The question here is which strain along [1-100] under uniaxial stress gives Y2Ge2Te5 (P-3m1) a mean nearest-neighbour distance of 2.986 Å, within 0.001 Å, and we settled it with rev-vdW-DF2 calculations in VASP 6.6.1. Calculations are available only at -1.5, -1, -0.5 and 0 %, so the answer is limited to these settings.

At 0 %, the starting point, the result is 2.990 Å. It is known that stretching a crystal usually moves its atoms apart. As the value so far is too high, the search turned to -1 %, where the result was 2.982 Å. A straight line through the last two runs reaches the target at about -0.50 %. The nearest available setting is -0.5 %, which gives 2.986 Å. This lies within the tolerance around the target of 2.986 Å, so the search ends after three runs.

The table below lists all runs described above, in the order in which they were made.

```
strain (%)  mean nearest-neighbour distance (Å)
0                                         2.990
-1                                        2.982
-0.5                                      2.986
```